The aim is an electronic permittivity of 10.94 for GaP (R-3m), within 0.01. The biaxial strain in the (11-20) plane required is searched for with r2SCAN in the unnamed code. Calculations are available for -1, -0.5, 0, +0.5 and +1 % only.

A first run at −0.5 % gives 10.92.

The value is too low. Since one run does not show which way to go, a second run is made at 0 %, giving 10.97. The results for the neighbouring settings −0.5 % and 0 % bracket the target of 10.94, and no setting in between is available. Neither is within the tolerance. −0.5 % is closest, with 10.92. By linear interpolation the target corresponds to about −0.30 %.